The question in this section is which of 11 crystals with the Heusler structure that contain platinum has a formation energy of -0.501 eV/atom, to within 0.020 eV/atom. The formation energy was calculated one candidate at a time with SevenNet-0 in SevenNet 0.13.0.

The following table lists the known mean atomic mass of each candidate.

\begin{tabular}{lr}
\hline
candidate & mean atomic mass (u) \\
\hline
LiGa2Pt & 85.4 \\
MnGaPt2 & 128.7 \\
GaPt2Re & 161.5 \\
GaPt2W & 160.9 \\
TiNi2Pt & 90.1 \\
BeAgPt2 & 126.8 \\
BePt2Si & 106.8 \\
BePt2Ge & 118.0 \\
FePt2Ir & 159.6 \\
Al2CoPt & 77.0 \\
BeGaPt2 & 117.2 \\
\hline
\end{tabular}

Among crystals with the Heusler structure that contain platinum, previous results show that the formation energy is mostly higher where the mean atomic mass is higher, so the choice was guided by the mean atomic mass. The search started with GaPt2W, giving a formation energy of -0.233 eV/atom. Since the result is too high, I moved to MnGaPt2, whose mean atomic mass is lower at 128.7 u, and this gives -0.506 eV/atom. The result is within the tolerance of the target, which means this is the crystal being looked for. The search took two runs.